Aim: find the strain along [001] under uniaxial stress at which MnNF (Pmn2_1) has a volume per atom of 10.068 Å³ (tolerance 0.007 Å³). Method: r2SCAN, run in VASP. We are restricted to 0, +1, +2 and +3 %. Any other setting cannot be run.

First run at 0 %: 9.973 Å³. +1 % next, because the value is too low and stretching a crystal usually gives it more volume. Result: 10.014 Å³. From a linear estimate the target lies at about +2.3 %. The run at +2 %, as near as is available, gives 10.054 Å³. The change was in the right direction but too small. Continued to +3 %, which gives 10.090 Å³. No setting meets the tolerance. +2 % and +3 % are neighbours and the target of 10.068 Å³ lies between their results, but neither is close enough. Closest is +2 %, at 10.054 Å³. A straight line between the two reaches the target at about +2.4 %.